Tuning the strain normal to the plane of TaNbO5 (Pmm2) through the biaxial strain in the (100) plane

The question was which biaxial strain in the (100) plane brings the strain normal to the plane of TaNbO5 (Pmm2) to 1.76 %, give or take 0.20 %. I answered it with SevenNet-0 runs in SevenNet. We can only run it at -2, -1, +1 and +2 %.

The first run, at +2 %, gave -1.51 %. The value is too low. From physics, a crystal that is stretched in a plane usually gets thinner across it. So the next run uses +1 %. The result is -0.77 %. From the last two runs, a linear estimate gives roughly -2.4 %. So I ran -2 %, the nearest setting. That gave 1.63 %. This lies within the tolerance of the target. The search took three runs.

All runs are in the table below, first to last.

```
strain (%)	normal strain (%)
2	-1.51
1	-0.77
-2	1.63
```